# Finding the strain along [0001] under uniaxial stress that gives Ti5Al2C3 (R-3m) the mean nearest-neighbour distance we want

The question here is at which strain along [0001] under uniaxial stress the mean nearest-neighbour distance of Ti5Al2C3 (R-3m) reaches 2.2589 Å, within 0.0005 Å. We'll answer it with PBE calculations in VASP. Keep in mind that the choices are -1, -0.5, 0, +0.5 and +1 %. We can't do a run at any other setting.

Our first run is at 0 %, and it comes out at 2.2618 Å.
We know that stretching a crystal usually moves its atoms apart. With the current value too high, the sensible next step is -0.5 %, and that gives 2.2592 Å.
This is close enough to 2.2589 Å, within the tolerance, so the search is done after two runs.